The aim is to find, among 9 crystals of space group Cmcm that contain oxygen, one with a density of 6.43 g/cm³ (tolerance 0.20 g/cm³). Each candidate is calculated in turn with PBEsol in the unnamed code. Listed below is the mean atomic mass of each candidate, already known:

```
candidate  mean atomic mass (u)
Ti3N2O3                    27.5
Zr3N2O3                    43.7
TiAl2O5                    22.7
SrCuTeO                    73.7
Hf3N2O3                    76.4
BaLuIO2                    94.2
Ti3O5                      27.9
SrNiSO2                    42.1
NiPbO2                     74.5
```

Earlier results show that, for crystals of space group Cmcm that contain oxygen, the density is mostly higher when the mean atomic mass is higher. This guides which candidate comes next.

1. The first candidate is SrNiSO2, with a density of 4.80 g/cm³.
2. Too low. Next is SrCuTeO, with the higher mean atomic mass of 73.7 u, giving 5.49 g/cm³.
3. Below the target, hence BaLuIO2 next, whose mean atomic mass of 94.2 u is higher. Result: 6.55 g/cm³.

The target, 6.43 g/cm³, is met within tolerance, so the search ends with this crystal after three runs.